LaYGeI2 (single layer): finding the biaxial strain in its plane that gives the wanted film height

Using PBE in Quantum ESPRESSO 7.5, I searched for the biaxial strain in its plane at which LaYGeI2 (single layer) has a film height of 7.218 Å, within 0.010 Å. The available runs are at -1.5, -0.75, 0, +0.75 and +1.5 %, and computing at any other setting was not possible.

A first run at 0 % yields 7.317 Å.
That is too high, and one run doesn't show which way to go, so the second run is at +1.5 %. It gives 7.218 Å.
That is within tolerance of the target, so the search stops here.